To identify which of 9 crystals of space group P6_3/mmc that contain phosphorus has an elastic constant C13 of 36 GPa within 1 GPa, we calculate the candidates one at a time with PBEsol in VASP. For each candidate, the formation energy is known from earlier calculations and appears in the table below.

| candidate | formation energy (eV/atom) |
|---|---|
| Ca3BPO3 | −2.4352 |
| BaIn2P2 | −0.6004 |
| SrAl2P2 | −0.7158 |
| Na3P | −0.3305 |
| K3P | −0.2223 |
| SrCuP | −0.8498 |
| Li2CuP | −0.5802 |
| HgP2 | 0.0321 |
| Pb3BPO3 | −1.1380 |

Earlier results for crystals of space group P6_3/mmc that contain phosphorus show that those with a higher formation energy mostly have a lower elastic constant C13, and this trend guides the choice among the candidates.

The first candidate, SrCuP, gives 43 GPa. Being above the target, this points to a crystal with a higher formation energy, and Li2CuP, at −0.5802 eV/atom, yields 16 GPa. A linear estimate from the last two points suggests a formation energy near −0.7799 eV/atom. The closest remaining candidate is SrAl2P2, at −0.7158 eV/atom, giving 36 GPa. This crystal therefore matches the target of 36 GPa, and the search stops after three runs.